Calculations with PBE in GPAW tell us at which thickness of a film with (100) faces the electron affinity of Na3AsSe4 (P-42_1c) equals 4.222 eV within 0.030 eV. The available runs use 7.4, 11.1, 14.8 and 18.6 Å, and nothing lies in between.

The first run, at 18.6 Å, gives 4.791 eV. The search starts at the end of the available range, but the value there is too high. As a result, every remaining candidate lies on one side, and 14.8 Å comes next. It yields 4.736 eV. Still not far enough, so the search moves further to 7.4 Å, which gives 4.210 eV. The result falls within the tolerance, which completes the search.

The next table sums up the runs in the order in which the text describes them.

```
thickness (Å)  electron affinity (eV)
18.6                            4.791
14.8                            4.736
7.4                             4.210
```